# Dependence of the band gap of BaTiO3 (cubic perovskite) on shear strain between [110] and [001]

Calculations with PW91 in SIESTA 5.4.2 are used to find the shear strain between [110] and [001] at which BaTiO3 (cubic perovskite) has a band gap of 1.603 eV, within 0.008 eV. Only the settings 0, +1.8, +3.6 and +5.4 % are available for runs.

The initial calculation is performed at 0 % and yields 1.711 eV.

The first run was made at one end of the available settings, and its value was too high. Only settings on one side remain, so +3.6 % was run next. It gave 1.608 eV.

This is within the tolerance, and the search ends after two runs.